At what biaxial strain in the (001) plane does the in-plane stress of Al4In4SbAs7 (Pm) reach -0.328 GPa within 0.060 GPa? Runs with MACE-MPA-0 in MACE settle this. Calculations are available only at -1, -0.5, +0.5 and +1 %, so the answer must be chosen from these settings.

The first run, at +1 %, gives 0.625 GPa. It is known that more stretching needs more tensile stress. The present value is too high, so the search moves to +0.5 % and obtains 0.316 GPa. A straight line through the two latest results gives about -0.54 % for the target. The nearest available setting, -0.5 %, yields -0.320 GPa. This meets the target of -0.328 GPa within the tolerance, and no further runs are needed.